### Tuning the strain normal to the plane of NbVO4 (Cmmm) through the biaxial strain in the (100) plane

Which biaxial strain in the (100) plane brings the strain normal to the plane of NbVO4 (Cmmm) to −0.17 %, within 0.04 %? PET-OMat-S calculations in UPET give the answer. Calculations can be done at -1, -0.5, +0.5 and +1 % and at no other settings.

Starting at −1 % gives 0.36 %. Because a crystal that is stretched in a plane usually gets thinner across it, a value that is too high points to −0.5 % as the next setting. It gives 0.17 %. A straight line through the last two runs reaches the target at about +0.39 %. The nearest available setting, +0.5 %, gives −0.20 %. With −0.20 % at +0.5 %, the target is reached after three runs.